## Which biaxial strain in the (111) plane gives Nb3Sb (Pm-3n) the wanted density

Aim: find the biaxial strain in the (111) plane at which Nb3Sb (Pm-3n) has a density of 8.93 g/cm³, within 0.02 g/cm³. Calculations with PET-OMat-S in UPET. The calculations can be done at -2, -1, 0, +1 and +2 % and at no other settings.

At +2 % the first run gives 8.68 g/cm³. The value is too low. Stretching a crystal usually lowers its density, so the search moves to +1 %, which gives 8.76 g/cm³. A straight line through the last two runs reaches the target at about -1.1 %. Nearest available setting -1 %: 8.92 g/cm³. The target was 8.93 g/cm³, and this result is within tolerance. Done.